**The mean nearest-neighbour distance of AlGa2As2P (I-4m2) as a function of biaxial strain in the (100) plane**

The aim here is to find the biaxial strain in the (100) plane that gives AlGa2As2P (I-4m2) a mean nearest-neighbour distance of 2.388 Å, within 0.002 Å. I ran the calculations with PBEsol+D3(BJ) in SIESTA. Runs can be done at -3.6, -2.4, -1.2 and 0 % and at no other setting.

The first run, at 0 %, gave 2.404 Å.

The value so far is too high. Since stretching a crystal usually moves its atoms apart, I moved to −1.2 %, which gave 2.388 Å. Since this lies within the tolerance, no further runs were needed. The search took two runs in total.